The aim is a shear modulus of 38.30 GPa (within 4.00 GPa) among 10 crystals that contain indium. MACE-MPA-0+D3(BJ) calculations in MACE treat one candidate at a time. The table below lists the volume per atom of each candidate, known from earlier calculations.

| candidate | structure | volume per atom (Å³) |
|---|---|---|
| YSc2In2N5 | Immm | 12.4 |
| Lu2InSbO6 | R3 | 13.6 |
| Al3InO6 | R-3 | 10.5 |
| Sc2GaInO6 | Cm | 12.8 |
| Sc3In2N5 | R-3m | 11.7 |
| GaInSe2 | P-3m1 | 27.5 |
| In4Se3S | C2/m | 29.6 |
| Sc3GaIn2N6 | C2/m | 11.5 |
| Al3Ga2InAs2P4 | P1 | 21.9 |
| AlGa2In3As3P3 | P31c | 24.3 |

Within crystals that contain indium, previous results link a larger volume per atom mostly to a lower shear modulus. The next candidate is chosen with this in mind.

The calculation for In4Se3S comes first and returns 15.25 GPa. A smaller volume per atom is needed, and AlGa2In3As3P3 (24.3 Å³) is calculated next, returning 28.48 GPa. The linear estimate for volume per atom is about 20.4 Å³. Of the remaining candidates, Al3Ga2InAs2P4 (21.9 Å³) is nearest and returns 39.97 GPa. Matching the target of 38.30 GPa, this crystal is the one sought, found after three runs.